Using UPET with PET-OMat-S, I looked for the share of Ge replaced by C at which the lattice parameter c of SiGe (Pm) came to 8.362 Å, allowing a deviation of 0.080 Å. The calculations could only be run at 0, 33.3, 66.7, 83.3 and 100 %.

The first run, at 0 %, gave 9.700 Å.

The result from the first run, made at an end setting, was too high. Because no setting existed past that end, the search could only continue in one direction, and 66.7 % gave 8.403 Å.

That matched the target of 8.362 Å within the tolerance, so I stopped.